Setting the volume per atom of Cd2Pb3Se5 (C2/m) by adjusting the biaxial strain in the (001) plane

Which biaxial strain in the (001) plane brings the volume per atom of Cd2Pb3Se5 (C2/m) to 27.3 Å³, within 0.1 Å³? r2SCAN calculations in VASP give the answer. Runs are possible only at -2, -1, 0, +1 and +2 %.

A first run at +2 % yields 27.6 Å³. Stretching a crystal usually gives it more volume. With the current value too high, the next setting is 0 %, which yields 26.9 Å³. A straight line through the two latest runs hits the target at about +1.1 %. At +1 %, the nearest available setting, the result is 27.3 Å³. That is close enough to the target of 27.3 Å³, and the search stops after three runs.